**Screening crystals of space group I-4m2 for a target band gap**

Among 11 crystals of space group I-4m2, we search for one with a band gap of 3.533 eV, within 0.200 eV. Candidates are calculated one at a time with LAK in VASP. The crystal structures were relaxed beforehand with PBEsol. The candidates, with their known mean atomic mass:

| candidate | mean atomic mass (u) |
|---|---|
| HfNbO4 | 55.9 |
| CaMnFeBi2 | 113.8 |
| In2CuPS2 | 64.7 |
| Hf2SiGeO8 | 48.8 |
| HfTiO4 | 48.4 |
| In2CuSbS2 | 79.8 |
| TiNiRuSi2 | 52.8 |
| HfVO4 | 48.9 |
| In2CuAsS2 | 72.0 |
| HfGeO4 | 52.5 |
| In2BAsP2 | 62.9 |

Among crystals of space group I-4m2, a higher mean atomic mass has mostly gone with a smaller band gap in earlier results. The search uses this as a guide.

1. HfNbO4 comes first and gives 0.000 eV.
2. The result is too low. Next is Hf2SiGeO8, whose mean atomic mass is lower (48.8 u), giving 5.901 eV.
3. A linear estimate from the last two results gives a mean atomic mass of about 51.6 u. The closest remaining candidate, HfGeO4 at 52.5 u, yields 3.873 eV.
4. Since the value exceeds the target, TiNiRuSi2 follows, with a higher mean atomic mass (52.8 u) and a result of 0.000 eV.

Search outcome: none found. The rule guiding the search, together with the values obtained so far, points to a mean atomic mass from 52.5 u to 52.8 u. None of the remaining candidates lies in this interval. The nearest value, 3.873 eV, was obtained for HfGeO4.